The task: among 14 crystals of space group Cm that contain phosphorus, find one with a minimum direct gap of 2.78 eV, give or take 0.10 eV. Each candidate is calculated separately with PBE0@PBE, using GPAW. The structures used here were relaxed beforehand with r2SCAN. We already know the mean atomic mass of every candidate, as listed below.

| candidate | mean atomic mass (u) |
|---|---|
| KPTeH2O3 | 30.96 |
| AlGaInP3 | 50.74 |
| AlIn2AsP2 | 65.58 |
| B4PN3 | 14.53 |
| In5As2P3 | 81.69 |
| Al4As3P | 45.46 |
| Al3Ga2In3P8 | 50.79 |
| AlIn4As4P | 81.69 |
| AlGa2In3P6 | 58.06 |
| AlGa2As2P | 57.87 |
| AlGa2P3 | 43.23 |
| GaAlP2 | 39.66 |
| AlGa3As3P | 61.49 |
| KPH2SO3 | 19.02 |

For crystals of space group Cm that contain phosphorus, earlier results show the mean atomic mass and the minimum direct gap mostly moving in opposite directions, so a higher mean atomic mass suggests a smaller minimum direct gap. That guides our choice.

1. Our first calculation is for KPH2SO3, and it gives a minimum direct gap of 6.83 eV.
2. That's above the target. Next is AlIn4As4P, whose mean atomic mass is higher at 81.69 u, and it gives 1.45 eV.
3. The last two results define a straight line that meets the target at a mean atomic mass of around 66.20 u. The nearest remaining crystal is AlIn2AsP2 (65.58 u), which gives 2.31 eV.
4. A linear estimate from the last two results suggests a mean atomic mass of roughly 56.78 u. We take AlGa2As2P, whose mean atomic mass of 57.87 u is nearest, and get 2.72 eV.

That is close enough. AlGa2As2P gives 2.72 eV, and the target of 2.78 eV is met after four runs.